# Tuning the lattice parameter b of W3MoSe2S6 (single layer) by share of W replaced by Nb

For W3MoSe2S6 (single layer), the lattice parameter b depends on the share of W replaced by Nb. This search finds the share of W replaced by Nb that gives a lattice parameter b of 11.278 Å, within 0.020 Å. The calculations are done with MACE-MPA-0 in MACE. Calculations are restricted to the settings 0, 33.3, 66.7 and 100 %.

Run one uses 0 %. It yields 11.155 Å. An extreme setting was used first. Its result is too low. This leaves the settings on one side only. The workflow selects 66.7 % from them and obtains 11.418 Å.

A linear estimate from the last two runs puts the target near 31 %. The closest setting that can be used is 33.3 %. It gives 11.290 Å. This value lies within the tolerance. The search is complete after three runs.